Share of Sc replaced by La needed for a given shear modulus in ScAs (rock salt)

This entry records a search for the share of Sc replaced by La at which ScAs (rock salt) attains a shear modulus of 18.06 GPa to within 2.00 GPa, using PET-OMAD-S in UPET. For this question the available runs cover 0, 25, 50 and 100 % only.

The first run, at 0 %, gives 51.30 GPa. Too high at the extreme setting, so the next run moves inward. At 25 % the result is 34.85 GPa. A linear estimate from the last two results puts the target near 51 %, so the next run is at 50 %, the closest setting available, and gives 28.37 GPa. A straight line through the last two runs reaches the target at about 90 %. The nearest available setting is 100 %, which gives 17.24 GPa. With this the result falls inside the tolerance, so no further runs are needed.

The runs described above are listed in the table below in the order in which they were made.

| share replaced (%) | shear modulus (GPa) |
|---|---|
| 0 | 51.30 |
| 25 | 34.85 |
| 50 | 28.37 |
| 100 | 17.24 |